## Search for the biaxial strain in the (0001) plane at which GeSiC2 (P3m1) reaches a target volume per atom

The biaxial strain in the (0001) plane at which the volume per atom of GeSiC2 (P3m1) equals 10.88 Å³ within 0.03 Å³ is sought. Calculations are carried out with PET-OMat-S+D3(BJ) in UPET 0.3.1. Calculations can be performed only at -1, 0, +1 and +2 %.

At 0 %, a value of 11.08 Å³ is obtained in the first run.

Because stretching a crystal usually gives it more volume and the current value is too high, −1 % is chosen for the next run. It yields 10.88 Å³.

The target is thereby met within the tolerance, so no further runs are made.